Using PBEsol+U in VASP, calculate the lattice parameter a of 11 crystals of space group Cmmm that contain oxygen one by one until one comes to 6.074 Å within 0.020 Å. The table gives the mean atomic mass of every candidate, already known before the search.

| candidate | mean atomic mass (u) |
|---|---|
| HfTi3O8 | 38 |
| LuWO4 | 70 |
| SiGeO4 | 27 |
| NbMoO4 | 42 |
| TiGeO4 | 31 |
| VRuO4 | 36 |
| LaWO4 | 64 |
| GeSnO4 | 43 |
| Zr3HfO8 | 48 |
| TaNbO4 | 56 |
| ScWO4 | 49 |

Past results for crystals of space group Cmmm that contain oxygen: where the mean atomic mass is higher, the lattice parameter a is mostly larger too. Choosing candidates on that basis.

Began with Zr3HfO8 and got 6.845 Å.

The value is too high, so the next pick has a lower mean atomic mass. SiGeO4, with 27 u, gives 6.081 Å.

This crystal meets the target of 6.074 Å. Search ended after two runs.